Here we look for the biaxial strain in the (0001) plane at which the mean nearest-neighbour distance of Co3CuAg2 (P3m1) equals 2.538 Å, within 0.002 Å, based on PBE calculations in VASP 6.6.1. Runs are available only at the following settings: -1.6, -0.8, 0, +0.8 and +1.6 %.

The search starts at 0 %, which gives 2.557 Å. Going to -0.8 % is the natural next step, because the value is too high and stretching a crystal usually moves its atoms apart. The run at -0.8 % gives 2.547 Å. A linear estimate based on the last two runs suggests -1.52 %. Since -1.6 % is the nearest setting available, that is where the next run goes. It gives 2.537 Å. The result lies within the tolerance, and the search is finished.